**Reaching a set uniaxial stress in NiCu3 (I4/mmm) by varying the strain along [100] under uniaxial stress**

The question is which strain along [100] under uniaxial stress gives NiCu3 (I4/mmm) a uniaxial stress of 1.507 GPa, to within 0.200 GPa. I answered it with MEAM calculations in LAMMPS. Runs are only available at -2, -1, +1 and +2 %.

Starting at +1 %: 0.924 GPa. More stretching needs more tensile stress. With the current value too low, that points to +2 %, and the run there gives 1.883 GPa. +1 % and +2 % sit next to each other and their results straddle 1.507 GPa, but both fall outside the tolerance. The nearer one is +2 %, at 1.883 GPa. A linear estimate between them gives roughly +1.6 %.